# Share of N replaced by C as a handle on the lattice parameter c of TaW2N3 (Amm2)

In this exercise, the share of N replaced by C is varied until the lattice parameter c of TaW2N3 (Amm2) lies within 0.009 Å of 7.706 Å. The lattice parameter c is calculated with PBEsol in GPAW. The settings that can be run are 0, 16.7, 50, 83.3 and 100 %, and nothing in between.

The search begins at 16.7 %, which gives 7.631 Å.

This is too low, and a single run does not show which way to go, so a second run is made at 50 %. It gives 7.706 Å. The target of 7.706 Å is now met within the tolerance, and the search is complete.